This page records a search for the biaxial strain in the (001) plane that brings the mean nearest-neighbour distance of YPtSb (half-Heusler) to 2.8512 Å (tolerance 0.0020 Å), using PBEsol as implemented in the unnamed code. The available settings are limited to -2, -1, 0, +1 and +2 %.

The search begins at +1 %, where the result is 2.8388 Å. So far the value is too low. It is known that stretching a crystal usually moves its atoms apart. The search therefore continues with +2 %, and the result is 2.8507 Å. The result is within the tolerance, so no further runs are needed. The search required two runs in total.